## The share of Cu replaced by Ag at which Cu3Sn (Pmmn) attains a given lattice parameter b

The share of Cu replaced by Ag is sought at which Cu3Sn (Pmmn) has a lattice parameter b of 5.54 Å, within 0.01 Å, using calculations with PBEsol in VASP. Calculations are available only at 0, 4.17, 8.33 and 16.67 %.

The initial run at 0 % yields 5.45 Å. The first run, at the extreme end of the available settings, gives a value below the target, so only the settings on one side remain. The next is 4.17 %, which gives 5.49 Å.

Drawn through the last two runs, a straight line meets the target at about 9.4 %. The next run is at 8.33 %, the nearest setting, and gives 5.54 Å. The result meets the target of 5.54 Å within the tolerance, so the search stops here.